### Search among crystals of space group I4/mmm that contain aluminium for a target longitudinal speed of sound

This search covers 12 crystals of space group I4/mmm that contain aluminium. The target is a longitudinal speed of sound of 5.6 km/s, within 0.2 km/s, calculated with PBEsol in Quantum ESPRESSO for one candidate at a time.

Values of volume per atom from prior calculations are available for all candidates:

| candidate | volume per atom (Å³) |
|---|---|
| Al2Os | 13.8 |
| Ti4Al3Cu | 15.2 |
| Al3Ag | 16.4 |
| Sc3AlN4 | 10.5 |
| SrAl4 | 21.7 |
| Al2GaN3 | 8.7 |
| NbAl3 | 15.6 |
| VAl3 | 14.4 |
| Al3Cu | 14.7 |
| HfAl3 | 16.8 |
| TaAl3 | 15.6 |
| Sc2AlN3 | 10.3 |

The choice is guided by earlier results for crystals of space group I4/mmm that contain aluminium: in these, a larger volume per atom mostly accompanies a lower longitudinal speed of sound.

The calculation for Al3Cu, the first candidate, gives a longitudinal speed of sound of 6.1 km/s.

Since the result is too high, NbAl3 is chosen next for its larger volume per atom of 15.6 Å³. The result is 7.8 km/s.

With NbAl3, the value moved the wrong way, despite the guide. The volume per atom does not account for everything, and further candidates are calculated. As the value is above the target, SrAl4 is tried next, having a larger volume per atom (21.7 Å³). It yields 5.5 km/s.

This crystal is the one sought, and the search ends here.